At which pressure does the lattice parameter a of InSb (P4/mmm) reach 3.040 Å, within 0.001 Å? We answer this with PBEsol calculations in VASP 6.6.1. The search is limited to 0, 0.5, 1 and 1.5 GPa. Runs at other settings are not possible.

First run: 0 GPa, giving 3.060 Å.

The current value is too high, and pressure usually shortens the lattice parameters. We therefore try 1 GPa and get 3.040 Å.

This lies within the tolerance of the target. The search took two runs.